Question: at what biaxial strain in the (001) plane is the mean nearest-neighbour distance of WMoS4 (Pm) equal to 2.432 Å, within 0.001 Å? Method: GFN1-xTB calculations with tblite 0.8.0. Keep in mind that runs can be done at 0, +0.75, +1.5 and +2.25 % and nowhere in between.

We start at 0 % and get 2.422 Å. So far the result is too low. We know that stretching a crystal usually moves its atoms apart, so we move to +1.5 % and get 2.432 Å. This is within the tolerance, so the search stops here.